At which biaxial strain in the (001) plane does YScGaN3 (Imm2) reach a density of 6.010 g/cm³, within 0.020 g/cm³? We answer this with MACE-MPA-0+D3(BJ) calculations in MACE. Any run has to use one of -3, -1.5, 0, +1.5 and +3 %.

First, at 0 %: 5.772 g/cm³. So far the result is too low. Given that stretching a crystal usually lowers its density, -3 % is the natural next step, and it gives 6.018 g/cm³. The target of 6.010 g/cm³ is thus met within the tolerance after two runs. Exactly 6.010 g/cm³ should lie near -2.90 %, by interpolation between the runs.